The elastic constant C44 of crystals of two elements compared with a target value

The task is to find, among 12 crystals of two elements, one with an elastic constant C44 of 18.7 GPa, to within 3.0 GPa. Each candidate is calculated separately with PBEsol in GPAW. Previous calculations provide the volume per atom of each candidate. They are listed in the table below.

| candidate | structure | volume per atom (Å³) |
|---|---|---|
| InP | wurtzite | 25.3 |
| YSe | rock salt | 23.0 |
| VZn3 | Cu3Au type | 13.3 |
| NbMo2 | P-3m1 | 15.9 |
| NiGe2 | fluorite | 15.2 |
| NbGe | rock salt | 17.5 |
| Li3As | Fm-3m | 14.3 |
| Ag3Pd | P-6m2 | 16.1 |
| HfZn | CsCl type | 17.3 |
| PdBi2 | I4/mmm | 24.1 |
| CuCl | zinc blende | 18.7 |
| AgCl | zinc blende | 25.5 |

For crystals of two elements, previous results suggest a simple guide: where the volume per atom is larger, the elastic constant C44 is mostly lower. The candidates are picked with this in mind.

The search starts with AgCl, which gives 3.5 GPa. The result falls short, and the next choice is PdBi2, whose volume per atom of 24.1 Å³ is smaller. It yields 18.0 GPa. With this result the search is complete, and this is the crystal that was looked for.